This search varies the strain along [001] under uniaxial stress for FeNiPt2 (P4/mmm). The target is a transverse strain of 0.35 %, give or take 0.07 %. The calculations use PBEsol in VASP. The settings available for runs are -2, -1, +1 and +2 %, and no others.

The first run, at −2 %, gives 0.73 %. The value so far is too high. We know that a crystal that is stretched in one direction usually shrinks across it. This points to +1 % as the next setting. It gives −0.33 %. The last two runs, joined by a straight line, hit the target near −0.9 %. The closest available setting is −1 %, which gives 0.35 %. This falls within the tolerance of the target value, 0.35 %. The search ends after three runs.